Target: a volume per atom of 10.965 Å³ for Si2GeN4 (P2_1/m), within 0.010 Å³. Setting varied: strain along [010] under uniaxial stress. Method: PBEsol in VASP. Values are available at -1.6, -0.8, 0, +0.8 and +1.6 %. Other settings have no entries.

First run: at 0 %, 11.075 Å³.

So far the result is too high. We know that stretching a crystal usually gives it more volume. This points to −0.8 %, which gives 11.021 Å³.

The last two runs give a linear estimate of about −1.63 %. The next run is at −1.6 %, the nearest available setting. It gives 10.966 Å³.

This matches the target of 10.965 Å³ within the tolerance. The search stops after three runs.